**The band gap of crystals that contain strontium and a search for a chosen value**

In this part I wanted to find out which of 11 crystals that contain strontium has a band gap of 1.4 eV, within 0.1 eV. I calculated the band gap for one candidate at a time with r2SCAN in VASP 6.6.1. For each candidate, the formation energy is known from earlier calculations, as shown in the following table.

```
candidate    structure  formation energy (eV/atom)
SrCu2Sb2         P-3m1                       -0.37
Sr2MgPb2O7     P-42_1m                       -1.97
SrTi2SnO6         Amm2                       -2.98
Ba3SrCa2O6       P-62m                       -2.85
BaSrTi2Te6       P-6m2                       -1.19
SrMg2Sb2         P-3m1                       -0.93
SrCa2Te3         P-3m1                       -1.96
Sr2TiMoO6        Fm-3m                       -3.07
SrTiO3        P6_3/mmc                       -3.45
BaSrCu4O4        I-4m2                       -1.53
K3Sr        Cu3Au type                        0.12
```

I chose the next candidate based on earlier results for crystals that contain strontium, where a higher formation energy usually comes with a smaller band gap. The first candidate I calculated was Sr2MgPb2O7, and its band gap came out as 1.8 eV. The value was too high. I therefore picked BaSrCu4O4, with a higher formation energy of -1.53 eV/atom, and got 2.0 eV. Against my expectation, BaSrCu4O4 moved the result away from the target. So other things besides the formation energy must play a role, and I carried on. Because the result was too high, I looked for a higher formation energy and chose SrMg2Sb2 at -0.93 eV/atom. I got 1.3 eV. That meets the target of 1.4 eV within the tolerance, so this is the crystal I wanted, found after three runs.